# Finding the biaxial strain in its plane that gives GeSnS3 (single layer) the wanted ionisation energy

Goal: the biaxial strain in its plane that brings the ionisation energy of GeSnS3 (single layer) to 6.288 eV, within 0.008 eV. Each run is a calculation with HSE06@PBE in GPAW. Before these calculations, all structures were relaxed with r2SCAN. The setup allows runs at 0, +1, +2 and +3 %, with no settings in between or beyond these.

First run: at +1 %, the value is 6.266 eV.

The value is too low, but one point does not show the direction. I try +2 % next, which gives 6.305 eV.

Between +1 % and +2 % the result passes the target of 6.288 eV, but neither of these two neighbouring settings lands within the tolerance. The nearest result is 6.305 eV, from +2 %. A straight-line estimate puts the target at about +1.6 %.